Search for a target density among crystals that contain oxygen

Which of 14 crystals that contain oxygen comes to a density of 8.554 g/cm³, within 0.200 g/cm³, was determined through successive mBEEF calculations in VASP, one candidate per run. For all candidates, the mean atomic mass is known beforehand, as shown below.

| candidate | structure | mean atomic mass (u) |
|---|---|---|
| SrO | NiAs type | 52 |
| ZrO2 | P4_2/nmc | 41 |
| LiAgIr2O6 | R3 | 60 |
| SrSnO3 | cubic perovskite | 51 |
| BaCaTa2O6 | P4/mmm | 64 |
| MgZr2O5 | Cmcm | 36 |
| Al4CN2O | I-42m | 20 |
| Li3PO4 | Pmn2_1 | 14 |
| LuVO4 | I4_1/a | 48 |
| La2MgHfO6 | R3 | 58 |
| Lu2MgHfO6 | R3 | 65 |
| Li4GeO4 | Cmcm | 18 |
| LiAuIr2O6 | R3 | 68 |
| LiCuIr2O6 | R3 | 55 |

Earlier results for crystals that contain oxygen show that those with a higher mean atomic mass mostly have a higher density, and this trend guided the choice. The search begins with BaCaTa2O6, which gives 8.008 g/cm³. Since the value falls short of the target, the next candidate is LiAuIr2O6, whose mean atomic mass is higher at 68 u. Its result is 10.631 g/cm³. Drawing a straight line through the last two points suggests a mean atomic mass of roughly 65 u, and Lu2MgHfO6, at 65 u, is the closest candidate left. Its value is 8.691 g/cm³. Its result meets the target of 8.554 g/cm³ within the tolerance, which identifies it as the crystal sought.